## Which of the crystals that contain indium has the formation energy I am after

Question for this entry: which of the 10 crystals that contain indium reaches a formation energy of -1.21 eV/atom (within 0.07 eV/atom)? Each candidate gets its own r2SCAN calculation in the unnamed plane-wave code.

From earlier calculations I already have the mean nearest-neighbour distance of each candidate:

| candidate | structure | mean nearest-neighbour distance (Å) |
|---|---|---|
| LuInSi2O7 | C2 | 1.73 |
| InBiO2 | P4mm | 2.25 |
| In3Ag3Te5Se | Cm | 2.89 |
| GaIn4Sb3As2 | Cm | 2.66 |
| In2AuSn | P-6m2 | 2.94 |
| Ga2In4As3P3 | P3m1 | 2.49 |
| Al2In2Sb3As | Cmm2 | 2.62 |
| Sc3In2N5 | R-3m | 2.27 |
| In3Sn | I4/mmm | 3.29 |
| Zn4GaInO7 | P6_3/mmc | 1.97 |

Among crystals that contain indium, a larger mean nearest-neighbour distance has mostly gone with a higher formation energy in earlier results, so I let that guide the choice. First run: In3Sn, with a formation energy of 0.06 eV/atom. Too high. I moved to GaIn4Sb3As2, whose mean nearest-neighbour distance is smaller (2.66 Å), and got -0.27 eV/atom. That is too high, so next is a crystal with a smaller mean nearest-neighbour distance: InBiO2, at 2.25 Å. It gives -1.17 eV/atom. This is within tolerance, so the search ends here after three runs.